**Crystals of space group P3m1 that contain carbon with a given density**

The search seeks, among 9 crystals of space group P3m1 that contain carbon, one with a density of 9.40 g/cm³ to within 0.20 g/cm³, calculating each candidate in turn with PBEsol in GPAW. Known values of mean atomic mass for the candidates are as follows.

```
candidate   mean atomic mass (u)
Ti2WSiC4                   44.46
ZrNb3Al2C2                 55.99
TaGaGeC                    83.83
TiTaMoC3                   60.13
TiSi5C6                    21.70
Si5GeSnC5                  32.65
Zr3Al2W3C4                 77.27
TiTa2V5C4                  59.38
BaGeCO                     59.49
```

Among crystals of space group P3m1 that contain carbon, a higher mean atomic mass has mostly gone with a higher density in earlier results. The choice of candidates follows this rule.

Calculation begins with TiSi5C6, whose density is 3.34 g/cm³.

To raise the result, Zr3Al2W3C4, with a higher mean atomic mass of 77.27 u, is calculated next: 9.53 g/cm³.

This crystal meets the criterion, and the search concludes after two runs.